Exercise: at which biaxial strain in the (100) plane does the mean nearest-neighbour distance of GaCuPCl (I2_12_12_1) reach 2.2635 Å, within 0.0007 Å? We answer this with PET-OMAD-S+D3(BJ) calculations in UPET 0.3.1. Consider only -1, 0, +1 and +2 %, since runs at any other setting are not possible here.

The run at -1 % returns 2.2588 Å. With the value too low, the next setting is chosen on the side indicated by the fact that stretching a crystal usually moves its atoms apart. This is +1 %, and the result is 2.2680 Å.

Drawing a straight line through the last two results puts the target near 0.0 %. The closest setting available is 0 %. It gives 2.2632 Å. Since this agrees with the target 2.2635 Å within the tolerance, the search stops here.